## Finding the pressure at which Ni3Sn2Bi2 (Cm) reaches a chosen lattice parameter a

The task is to find the pressure at which Ni3Sn2Bi2 (Cm) has a lattice parameter a of 12.149 Å, allowing a deviation of 0.020 Å. To do so, we perform calculations with PBEsol in VASP. The calculations can be carried out only at the following settings: 0, 3, 6 and 9 GPa.

A first calculation is made at 6 GPa. The result is 12.197 Å. The value so far is too high. We know that pressure usually shortens the lattice parameters, so the next setting to try is 9 GPa. It gives 12.098 Å. At this stage we have tried the neighbouring settings 6 GPa and 9 GPa. The target of 12.149 Å lies between their results, but neither falls within the tolerance, so the search stops here. The nearest result belongs to 6 GPa and equals 12.197 Å. A linear estimate places the target at roughly 7.5 GPa.